The aim is to find the thickness of a film with (0001) faces at which Li3Sb (P6_3/mmc) has an electron affinity of 1.730 eV, to within 0.030 eV. I use RPBE+D3 in VASP. The settings I can compute are limited to 4.2, 8.3, 12.5 and 16.7 Å.

The first run, at 16.7 Å, gives 2.318 eV. My first run used the setting at one end of the range, and its result came out too high. That leaves only settings on one side, so I ran 8.3 Å next, which gives 1.959 eV. The last step went the right way but not far enough, so I go on to 4.2 Å. It gives 1.734 eV. That is within the tolerance, so the search ends here.

I summarise all of these runs in the following table, in the order made.

```
thickness (Å),electron affinity (eV)
16.7,2.318
8.3,1.959
4.2,1.734
```